This search looked for the pressure that brought the volume per atom of WMoN2 (P-3m1) to 9.859 Å³, with a tolerance of 0.020 Å³, using r2SCAN in VASP 6.6.1. Calculations could be carried out only at 0, 4, 8 and 16 GPa.

The first run, at 0 GPa, gave 10.061 Å³.
At this point the result was too high. It is known that pressure lowers the volume per atom. The search therefore moved to 8 GPa, which gave 9.862 Å³.
With the result within the tolerance around the target of 9.859 Å³, the search was complete after two runs.